Using PBEsol in VASP 6.6.1, we search for the biaxial strain in the (0001) plane that gives Hf2Ta2NbC5 (R-3m) a density of 12.321 g/cm³, within 0.030 g/cm³. Calculations were possible only at -2, -1, 0, +1 and +2 %.

The first run, at 0 %, gives 12.662 g/cm³.

The value so far is too high. Since stretching a crystal usually lowers its density, the next setting should lie on the side that corrects this, so we try +2 %, which gives 12.327 g/cm³. With this result inside the tolerance, we can stop the search.